### Selecting from crystals of space group I-4m2 by formation energy

Among 13 crystals of space group I-4m2, one with a formation energy within 0.080 eV/atom of −0.826 eV/atom is sought. Calculations with LDA in CP2K are run for one candidate at a time. Known values of mean atomic mass for all candidates are listed here.

| candidate | mean atomic mass (u) |
|---|---|
| Mg4SbBr2N | 49.10 |
| Hg5TeS4 | 125.88 |
| SiSn | 73.40 |
| Y2AsPO8 | 34.31 |
| AlGa2P3 | 43.23 |
| Ga2GeTe4 | 103.21 |
| Zn5TeS4 | 58.27 |
| GaIn2AsP2 | 72.71 |
| SnBiSbTe4 | 137.12 |
| Hg5Se2S3 | 125.71 |
| GePb | 139.91 |
| Ti2GeO2 | 40.07 |
| GaIn2Sb3 | 110.77 |

Guided by earlier results for crystals of space group I-4m2, the search assumes that a higher mean atomic mass mostly means a higher formation energy. The first candidate is GePb, and its formation energy comes out as 0.264 eV/atom. That is too high, so a crystal with a lower mean atomic mass comes next: Ga2GeTe4, with 103.21 u. It gives −0.056 eV/atom. Too high. The search turns to GaIn2AsP2, whose mean atomic mass of 72.71 u is lower, and finds −0.250 eV/atom. Since the value is above the target, a candidate with a lower mean atomic mass is chosen: Mg4SbBr2N, at 49.10 u. Its result is −0.800 eV/atom. Here the search is complete. This is the crystal that matches −0.826 eV/atom.